Our search covers 15 crystals that contain nickel. The target is a density of 4.21 g/cm³ with a tolerance of 0.20 g/cm³. Each step is one calculation with PET-OMat-S in UPET. Each candidate comes with a known mean atomic mass, as listed here.

```
candidate,structure,mean atomic mass (u)
Ti2Ni3PdSi2,Pmm2,54.3
Fe4Co5Ni,P4/mmm,57.7
CoNi2AuSn4,P2/m,106.0
NiRu3Si8,Pm-3m,48.9
Ni4PtGe3,Pm,81.0
InNi2Sn,Heusler,87.7
CoNiCu4Ag2,P4/nmm,73.4
Fe2Ni2Pt3Ir,Pmmm,125.8
Ni3PdIr2Si3,Amm2,83.5
ZnFeNi2,Pmmm,59.7
In2CoNiCu2,P-6m2,79.1
Al3Ni,Pmmm,34.9
ZrTiNi8As4,Cmmm,64.9
Al6NiPt3Ru2,Cm,84.0
Ni3Pt2Si3Ge2,P3m1,79.6
```

In earlier results for crystals that contain nickel, crystals with a higher mean atomic mass mostly show a higher density. The choice of candidate follows this trend.

Our first calculation is for Fe2Ni2Pt3Ir. The density is 15.44 g/cm³.

The value is above the target. We therefore choose Al3Ni, which has a lower mean atomic mass of 34.9 u, and obtain 4.12 g/cm³.

This crystal meets the target of 4.21 g/cm³. The search took two runs.